The aim is a mean nearest-neighbour distance of 1.858 Å for MgGeN2 (P3m1), within 0.001 Å, and the biaxial strain in the (0001) plane needed for it is determined by calculation (PBEsol, VASP). For this question, results can be obtained at -2.25, -1.5, -0.75 and 0 % only.

A first run was made at 0 %, giving 1.875 Å. The result so far is too high. Given that stretching a crystal usually moves its atoms apart, the appropriate next setting is -0.75 %, and the value obtained with it is 1.870 Å. A linear estimate from the last two runs places the target near -2.55 %. The closest available setting is -2.25 %, where 1.859 Å was obtained. As the target is reached within the tolerance, the search is stopped. Three runs were made in all.